Th (fcc): share of Th replaced by Y required for a given longitudinal speed of sound

Calculations with PET-MAD-S 1.6 in UPET were used to find at which share of Th replaced by Y the longitudinal speed of sound of Th (fcc) came to 2.638 km/s, within 0.050 km/s. The runs were restricted to the following settings: 25, 50, 75 and 100 %.

The first run, at 100 %, gave 3.639 km/s. At the outermost setting, the first run had returned a value above the target. The search continued on the one remaining side with 75 %, which gave 3.060 km/s. A linear estimate from the last two runs gave about 57 %, and the calculation was therefore made at 50 %, the nearest setting, yielding 2.750 km/s. The last step had gone the right way but not far enough, so the next run was made further on, at 25 %. It gave 2.627 km/s. The target of 2.638 km/s was thereby met within the tolerance, and the search ended after four runs. By interpolation between the runs, a result of exactly 2.638 km/s would correspond to about 27.2 %.